### Selection from crystals that contain lithium by band gap

The search covers 10 crystals that contain lithium, with a target band gap of 2.09 eV and a tolerance of 0.10 eV. Calculations are made with WC in FLEUR, one candidate at a time. Relaxation of the crystal structures had been carried out with PBEsol in advance. For each candidate, the known mean atomic mass is given in the following table.

| candidate | structure | mean atomic mass (u) |
|---|---|---|
| Li9PN2 | R-3m | 10.1 |
| Li2InAu | F-43m | 81.4 |
| Li2MgTl | Heusler | 60.6 |
| Li4PCl | R-3m | 15.7 |
| Li6BiN | P-6m2 | 33.1 |
| Li2ZrWO6 | P4/m | 38.5 |
| Li2TaNbO6 | R3 | 38.4 |
| CaLi2HfSn4 | P4/mmm | 88.4 |
| Li3LaMn2 | P6/mmm | 44.9 |
| Li2BrCl | P4/mmm | 32.3 |

For crystals that contain lithium, earlier calculations indicate that the band gap is mostly smaller where the mean atomic mass is higher. Candidates are selected with this in mind. The search starts with Li2TaNbO6, for which 3.51 eV is obtained. The result is too high. Li2MgTl, whose mean atomic mass is higher at 60.6 u, follows and gives 0.00 eV. The linear estimate based on the last two results is a mean atomic mass of 47.4 u. Li3LaMn2, with 44.9 u, is the closest candidate left, and 0.00 eV is obtained. Too low. A lower mean atomic mass is chosen next, that of Li2ZrWO6 (38.5 u), which yields 2.14 eV. The search among the crystals ends here, since this one fulfils the condition.